# Screening of crystals of space group I4mm for a chosen elastic constant C11

Calculations with SevenNet-0 (SevenNet 0.13.0) were run on one candidate after the other to find which of 12 crystals of space group I4mm has an elastic constant C11 of 219 GPa, with a tolerance of 10 GPa.

Listed below is the volume per atom for each candidate, as known from earlier calculations.

| candidate | volume per atom (Å³) |
|---|---|
| Sr3ZrRuO7 | 14.640 |
| HfPtBi | 23.101 |
| ZrTiVN3 | 10.388 |
| In2Ni3Ag | 16.315 |
| HfTa2Nb2N5 | 11.137 |
| BaFe2AsP | 19.078 |
| Sr2Mn2ZnSn3 | 26.934 |
| CuPt2Mo2 | 14.788 |
| CeCdCuO4 | 12.853 |
| ErMn2AlAs | 16.516 |
| BaAl2AuGe | 22.964 |
| VSiGe | 13.746 |

Among crystals of space group I4mm, a larger volume per atom has mostly gone with a lower elastic constant C11 in earlier results, and the choice of candidates follows this trend. To begin, ZrTiVN3 is taken, giving an elastic constant C11 of 419 GPa. As the value is above the target, BaFe2AsP is chosen next for its larger volume per atom of 19.078 Å³, and it gives 138 GPa. Joining the last two results by a straight line gives an estimated volume per atom of about 16.573 Å³, and ErMn2AlAs, with 16.516 Å³, is the closest candidate left. Its result is 105 GPa. Contrary to the rule of thumb, the value for ErMn2AlAs lies further from the target, which indicates that the volume per atom alone does not decide the outcome. Since the value is below the target, the next choice is HfTa2Nb2N5, whose volume per atom is smaller at 11.137 Å³. The result is 444 GPa. From a straight line through the two most recent results, the target corresponds to a volume per atom of roughly 14.707 Å³. The nearest remaining candidate, Sr3ZrRuO7 (14.640 Å³), gives 226 GPa. Hence this crystal is the one being looked for, and no further candidates need to be examined.